We look for a crystal among 10 crystals of space group I-42m whose minimum direct gap is 3.42 eV, within 0.10 eV. The minimum direct gap is calculated with PBEsol, using Quantum ESPRESSO, for one candidate after the other.

The mean nearest-neighbour distance of each candidate is known from earlier calculations and is listed below.

| candidate | mean nearest-neighbour distance (Å) |
|---|---|
| Si7Ge | 2.36 |
| Al3GaSb4 | 2.65 |
| Ba6SiGeO10 | 2.14 |
| ZrHf2GeO8 | 1.94 |
| TiCu4S4 | 2.28 |
| Na3NbO8 | 1.75 |
| Ag3AsS4 | 2.33 |
| K3NbO8 | 1.83 |
| LaYGa2O6 | 2.04 |
| LaYSc2O6 | 2.12 |

In earlier results for crystals of space group I-42m, the mean nearest-neighbour distance and the minimum direct gap mostly move in opposite directions, so a larger mean nearest-neighbour distance points to a smaller minimum direct gap. This guides the choice.

1. First, we calculate LaYGa2O6. The result is 3.64 eV.
2. That is too high. Moving to a larger mean nearest-neighbour distance, we take Ba6SiGeO10, whose mean nearest-neighbour distance is 2.14 Å. Its result is 3.23 eV.
3. The linear estimate from the last two results is a mean nearest-neighbour distance of about 2.09 Å. The closest remaining candidate is LaYSc2O6, with 2.12 Å, and it yields 3.26 eV.

After three runs, the search ends without a match. From the results so far and the rule that guided the search, the crystal we are looking for should have a mean nearest-neighbour distance between 2.04 Å and 2.12 Å. However, none of the untried candidates falls in that range. The closest result was that of LaYSc2O6, at 3.26 eV.